We have 13 crystals that contain gallium and want one with a band gap of 1.0 eV, give or take 0.1 eV. The band gap is obtained from HSEsol calculations in VASP 6.6.1, for one candidate after another. Note for reference: the atomic positions and cells were relaxed with PBEsol before these calculations were run. The mean atomic mass is already known for every candidate and is listed below.

\begin{tabular}{lr}
\hline
candidate & mean atomic mass (u) \\
\hline
YSc6Ga3N10 (Pm) & 35.4 \\
Al5Ga2InSb2As6 (Pm) & 67.6 \\
YSc3GaN5 (Cm) & 36.4 \\
Al3GaP2N2 (Pm) & 30.1 \\
Ga2InSbAs2 (P3m1) & 87.6 \\
GaIn2Sb2N (P3m1) & 92.8 \\
Ga2InSb3 (P3m1) & 103.3 \\
Al4Ga4As5P3 (Pm) & 53.4 \\
Al2GaSbAs2 (P3m1) & 65.9 \\
Sc2AlGaN4 (Cm) & 30.3 \\
Ga2AsP (Pmn2\_1) & 61.3 \\
AlGa3SbP3 (R3m) & 56.4 \\
AlGa3Sb4 (Cc) & 90.4 \\
\hline
\end{tabular}

Among crystals that contain gallium, a higher mean atomic mass has mostly gone together with a smaller band gap in earlier results, and we use this to choose.

We start with YSc3GaN5, whose band gap comes out as 1.6 eV. The result lies above the target. We therefore move to AlGa3SbP3, with a higher mean atomic mass of 56.4 u, and obtain 1.1 eV. This result is within the tolerance of the target value, so the search stops, having needed two runs.